SrGa2In2 (Imm2): which biaxial strain in the (010) plane gives a density of 5.96 g/cm³, to within 0.01 g/cm³? Calculations with PBE in VASP should answer this. The available settings are -2.4, -1.6, -0.8 and 0 %. No runs are possible between or beyond them.

Run 1, at 0 %, gives 5.80 g/cm³. As the value is too low and stretching a crystal usually lowers its density, the search moves to -1.6 %. This gives 5.91 g/cm³. A straight line through the last two runs reaches the target at about -2.33 %. Nearest available setting is -2.4 %, which gives 5.96 g/cm³. This is close enough to 5.96 g/cm³, so the search ends here, after three runs.